## Target density of ReMoO6 (P4/mmm): scan over biaxial strain in the (001) plane

This search looked for the biaxial strain in the (001) plane at which ReMoO6 (P4/mmm) had a density of 6.15 g/cm³, within 0.02 g/cm³. All runs used LDA in the unnamed plane-wave code. The available settings were -2, -1, 0, +1 and +2 %, and no runs were made at other values.

The first run, at +1 %, gave 5.88 g/cm³.

Because stretching a crystal usually lowers its density, a value that was too low pointed towards 0 %. The run at 0 % gave 5.99 g/cm³.

From the last two runs, a linear estimate placed the target near -1.5 %. We used the closest available setting, -1 %, and obtained 6.11 g/cm³.

The result improved but still missed the target, so the search moved further, to -2 %, giving 6.22 g/cm³.

Both -2 % and -1 % were run, and their results bracketed 6.15 g/cm³ without either falling inside the tolerance. The nearer one was -1 %, which gave 6.11 g/cm³. Joining the two results by a straight line suggested that the target would be met at about -1.4 %.